### Finding the biaxial strain in the (010) plane that gives Al4GaInN6 (Cm) a chosen density

The target is a density of 4.538 g/cm³ for Al4GaInN6 (Cm). A deviation of up to 0.009 g/cm³ is acceptable. We change the biaxial strain in the (010) plane and calculate with PBE in VASP 6.6.1. Keep in mind that only a few settings are available. They are -3, -2, -1 and 0 %.

We begin at 0 %. The first run gives 4.476 g/cm³.

The current value is too low. Here the physics helps, since stretching a crystal usually lowers its density. The next setting is therefore -1 %. It gives 4.537 g/cm³.

We have hit the target within the tolerance. The search is over.